The aim was to find the share of In replaced by Hg at which the lattice parameter c of In4PN3 (Pmm2) came to 5.43 Å, within 0.01 Å. The runs used r2SCAN in VASP. Only a fixed set of settings was available for the simulations: 0, 6.25, 12.5 and 25 %.

The search began at 0 %, which gave 5.17 Å. The first run had used the setting at one end of the range, and its value came out too low. That left only settings on one side, so the next run used 6.25 %, which gave 5.27 Å. Drawing a straight line through the two latest results suggested about 16.3 %. The nearest setting, 12.5 %, gave 5.30 Å. The change was in the right direction but too small, so 25 % was tried next and gave 5.43 Å. That was close enough to 5.43 Å, and the search ended after four runs.